# Searching zirconium-doped crystals for a target gap between filled and empty levels

Which of 10 zirconium-doped crystals has a gap between filled and empty levels of 2.039 eV, within 0.100 eV? Candidates were calculated one after another with PBEsol in Quantum ESPRESSO. Earlier calculations provide the distance to the site's neighbours for every candidate, as given below.

| candidate | crystal structure | defect | mean distance to neighbours (Å) |
|---|---|---|---|
| Sc2GaN3 | P-3m1 | Zr-doped, cell of 24 atoms | 2.213 |
| Sr2HfTiO6 | I4/m | Zr-doped, cell of 40 atoms | 2.058 |
| SnO2 | P4_2/mnm | Zr-doped, cell of 24 atoms | 2.088 |
| Li2TaNbO6 | R3 | Zr-doped, cell of 40 atoms | 2.080 |
| HfTi2O6 | C2 | Zr-doped, cell of 36 atoms | 1.953 |
| SrTiO3 | cubic perovskite | Zr-doped, cell of 35 atoms | 2.047 |
| YAlO3 | Imma | Zr-doped, cell of 40 atoms | 2.225 |
| RbYF4 | R-3m | Zr-doped, cell of 24 atoms | 2.252 |
| Sc3In2N5 | C2/m | Zr-doped, cell of 30 atoms | 2.235 |
| HfTiO4 | C2/m | Zr-doped, cell of 36 atoms | 2.066 |

Guided by earlier results for zirconium-doped crystals, candidates were chosen on the basis that a larger distance to the site's neighbours mostly goes with a smaller gap between filled and empty levels among them.

The first candidate, Zr-doped RbYF4, gives a gap between filled and empty levels of 0.000 eV. With the value below the target, we turned to Zr-doped SnO2, whose distance to the site's neighbours is smaller at 2.088 Å, giving 1.413 eV. Assuming a linear relation between the last two points, the target corresponds to a distance to the site's neighbours of roughly 2.015 Å. Among the candidates left, Zr-doped SrTiO3 is closest at 2.047 Å, and it yields 2.010 eV. This crystal is therefore the one sought, and the search ended after three runs.